The task is to find a crystal with a longitudinal speed of sound of 6.9 km/s, within 0.1 km/s, among 12 crystals that contain tantalum. Calculations run one by one with PET-MAD-S 1.6 in UPET.

Known mean atomic mass of each candidate:

| candidate | structure | mean atomic mass (u) |
|---|---|---|
| TaNb3Sb2As2 | Cm | 107 |
| TaNbMo2 | Heusler | 116 |
| Ta2VCN2 | P3m1 | 75 |
| TaNbPN | P1 | 80 |
| HfTa3C4 | Pmmm | 96 |
| ZrTaNb2N4 | P3m1 | 64 |
| Ta3NbC4 | Pm-3m | 85 |
| TaNb2CN2 | P3m1 | 68 |
| Ta2Nb5VN8 | P3m1 | 62 |
| Ta2MoN3 | P-6m2 | 83 |
| Hf4Ta2NbC7 | C2/m | 89 |
| TaSbO5 | Pm | 55 |

Earlier results for crystals that contain tantalum show a trend. Those with a higher mean atomic mass mostly have a lower longitudinal speed of sound. This guides the choice of the next candidate.

1. The search starts with TaNbPN, which gives 6.4 km/s.
2. Too low. So the next pick has a lower mean atomic mass. TaNb2CN2, with 68 u, gives 7.1 km/s.
3. Drawing a straight line through the last two results gives a mean atomic mass of about 71 u. Ta2VCN2, at 75 u, is the nearest candidate left. Its result is 6.8 km/s.

This crystal fits. The search is complete after three runs.